Setting the strain normal to the plane of LiNi2Sn (Heusler) by adjusting the biaxial strain in the (110) plane

We look for the biaxial strain in the (110) plane that brings the strain normal to the plane of LiNi2Sn (Heusler) to -1.2 %, allowing a deviation of 0.2 %. Each run uses PET-OMAD-S in UPET. Only the settings -2, -1, +1 and +2 % are available for the runs, so the answer has to be one of these.

The search begins with a run at -1 %, which gives 0.9 %. It is known that a crystal that is stretched in a plane usually gets thinner across it. Since the value so far is too high, this points the search toward +1 %, and that setting gives -0.9 %. The last step went the right way but not far enough, so the next run is at +2 %, further on. It gives -1.8 %. Between the neighbouring settings +1 % and +2 % the result passes the target of -1.2 %, but neither of them lands within the tolerance. Of the two, +1 % comes closest, giving -0.9 %. Drawing a straight line between the two results, the target would be reached at about +1.3 %.